Screening point defects in crystals that contain niobium for a given defect formation energy

The aim of this search is a defect formation energy of 1.185 eV within 0.200 eV among 9 point defects in crystals that contain niobium. The defect formation energy of each candidate was calculated individually with PBEsol in VASP 6.6.1. From earlier calculations, I have the following values of maximum shift of a host atom for the candidates.

| candidate | crystal structure | defect | max. shift of a host atom (Å) |
|---|---|---|---|
| NbCo2 | cubic Laves | Co vacancy, cell of 23 atoms | 0.1 |
| Lu2TaNbO8 | P2 | Lu vacancy (site 2 of 2), cell of 23 atoms | 0.3 |
| NbVC2 | P-6m2 | V vacancy, cell of 35 atoms | 0.2 |
| TaNb5C2N4 | Cm | Nb vacancy (site 5 of 5), cell of 23 atoms | 0.1 |
| TiTaNbN3 | P-6 | Ta vacancy, cell of 35 atoms | 0.2 |
| HfNbCN | R3m | Nb-on-Hf antisite, cell of 28 atoms | 0.0 |
| ZrNbCN | P3m1 | N interstitial, cell of 37 atoms | 0.2 |
| TaNb2N3 | P-62m | N vacancy, cell of 35 atoms | 0.0 |
| TaNbRu6 | P4/mmm | Nb-on-Ta antisite, cell of 32 atoms | 0.0 |

I picked the next candidate using a trend seen in earlier results for point defects in crystals that contain niobium, where those with a larger maximum shift of a host atom mostly also have a higher defect formation energy.

For the first candidate, the Nb vacancy in TaNb5C2N4, the calculation gives 3.693 eV. To bring the result down, I turned to the Nb-on-Hf antisite in HfNbCN, which has a smaller maximum shift of a host atom of 0.0 Å. Its result is 1.180 eV. That is within the tolerance of the target, and I stopped the search at this crystal.